# Finding the pressure that gives Cu3Au (Cu3Au type) the Fermi velocity we want

At which pressure does Cu3Au (Cu3Au type) reach a Fermi velocity of 8.894 ×10⁵ m/s, within 0.010 ×10⁵ m/s? I worked this out with PBE calculations in SIESTA. Keep in mind that the calculations can only be done at 0, 4, 8, 12 and 16 GPa.

I started at 16 GPa, which gave 9.117 ×10⁵ m/s. After the first result came back too high at an end of the range, the search could only go one way. 8 GPa was next in line and returned 8.999 ×10⁵ m/s. Going by a straight line through the last two points, about 0.9 GPa should hit the target. The nearest setting, 0 GPa, gave 8.898 ×10⁵ m/s. This lands close enough to the target of 8.894 ×10⁵ m/s, and the search ended after three runs.